I looked for the pressure that brings the density of AlNiCu (Imma) to 6.74 g/cm³, within 0.01 g/cm³, using HSE06 in the unnamed code and trying one setting after another. Bear in mind that the calculations can be set up at 0, 1.5, 3, 4.5 and 6 GPa and at no other settings.

My starting point was 0 GPa, and the result there was 6.61 g/cm³. Since the value was too low and pressure raises the density, the sensible next step was 3 GPa. It gave 6.74 g/cm³. Since this lies within the tolerance, the search was complete after two runs.